Calculations with PET-OMAD-S in UPET determine which pressure brings the mean nearest-neighbour distance of Rh (fcc) to 2.643 Å, within 0.003 Å. Only the settings 0, 5, 10, 15 and 20 GPa are accessible to the calculations.

The search starts at 15 GPa, which gives 2.630 Å.

The current value is too low. Since pressure usually brings the atoms closer together, the next run moves to 10 GPa, which gives 2.642 Å. With this result inside the tolerance of the target, the search is complete.